**Search for the strain along [010] under uniaxial stress that yields a target minimum direct gap in CaTi2PbO6 (Pmm2)**

For CaTi2PbO6 (Pmm2), the strain along [010] under uniaxial stress yielding a minimum direct gap of 2.775 eV to within 0.007 eV is sought. LDA calculations with CP2K are used for this purpose. The crystal structures were not relaxed in these calculations but taken from a prior relaxation with PBEsol. Only the settings -2.25, -1.5, -0.75 and 0 % were accessible to the calculations.

An initial run at 0 % yields 2.669 eV. The value from the first run at an extreme setting was found to be too low, which left settings on one side only. −0.75 % was taken next and gave 2.732 eV. From a straight line through the two most recent results, the target is expected at about −1.26 %. At −1.5 %, the nearest available setting, 2.778 eV is obtained. This result is within the tolerance, so the search was concluded.